At what biaxial strain in the (111) plane does the band gap of LiZnN (half-Heusler) come to 0.692 eV, within 0.020 eV? To answer this, we carried out LDA calculations with SIESTA. Runs could be performed only at -1.5, 0, +1.5 and +3 %.

The search begins at 0 %, with a result of 0.973 eV.

The result is too high, but with only one point the direction of change is unknown. A second run at +3 % gives 0.690 eV.

With this, the target of 0.692 eV is met within the tolerance, and the search is finished after two runs.

Interpolation between the runs suggests that the value equals 0.692 eV at about +2.98 %.